This section determines the share of Al replaced by Sc for which AlN (P4_2/mnm) attains a volume per atom of 12.69 Å³, to within 0.20 Å³, using PBEsol calculations in the unnamed plane-wave code. The calculations are possible at the settings 0, 25, 50, 75 and 100 % and at no others.

As a starting point, a run at 100 % yields 14.47 Å³.

The search began at one of the two extreme settings, and the value obtained there was too high. This leaves only the settings on a single side as options, and 50 % was run next. It gave 12.75 Å³.

The value now agrees with the target of 12.69 Å³ within the tolerance, and the search is complete after two runs.